## Finding the pressure that gives CaZrF6 (Fm-3m) a target shortest interatomic distance

We determine the pressure at which CaZrF6 (Fm-3m) has a shortest interatomic distance of 1.985 Å. The tolerance is 0.003 Å. Calculations use PBEsol as implemented in the unnamed code. Calculations are available only at -2, -1, 0, 0.3, 0.7, 1.5, 3, 5, 7.5 and 10 GPa.

We begin with 0.7 GPa, which gives 2.006 Å. The result to date is too high. The next step follows from the fact that pressure usually brings the atoms closer together. Setting 5 GPa gives 1.987 Å. It matches 1.985 Å within the tolerance. The search ends after two runs.